This entry records a search among 16 crystals that contain oxygen for one with an effective electron mass of 0.57 mₑ, within 0.06 mₑ. Candidates are calculated one after another with vdW-DF-cx, using SIESTA.

The candidates and their band gap, taken from earlier calculations, are shown below.

```
candidate   structure  band gap (eV)
Si2SnO6          C222            3.1
YAlO3             R32            4.0
KCdHCO3         P-6m2            1.4
LiLa4AgO8        Cmmm            0.8
SiSn3O8           R-3            0.8
H2SO3              P1            5.1
Ca2SiO4        I4/mmm            4.4
RbLaMgMoO6      F-43m            1.9
LaAl2BiO6      P4/nbm            2.8
RbCdHCO3        P-6m2            1.1
Li2BiSbO6          R3            1.2
H2SeO3             P1            3.8
Mg5Zn2O7         Immm            2.6
GeSnO4         Pmn2_1            0.3
ZrSnPb2O6        I4mm            2.4
Hf2SiSnO8        Pmm2            3.4
```

Candidates are picked using a trend seen in earlier results for crystals that contain oxygen, where a larger band gap mostly goes with a larger effective electron mass.

1. The search starts with YAlO3, which gives 0.47 mₑ.
2. Since this lies below the target, the next candidate is Ca2SiO4, with a larger band gap of 4.4 eV. It gives 0.62 mₑ.

That matches the target of 0.57 mₑ, and the search stops after two runs.